At which number of layers does the band gap of InSe (C2/m) reach 1.46 eV, within 0.03 eV? This question is answered by calculations with PBE+D3(BJ) in GPAW. The setup permits calculations at 1, 2, 3 and 4 layers, and no other values can be chosen.

Starting at 1 layer, the value comes out as 1.74 eV. An initial value above the target, obtained at the limit of the range, left settings on only one side to try. Next was 2 layers: 1.46 eV. This result lies within the tolerance of the target, and the search ends here.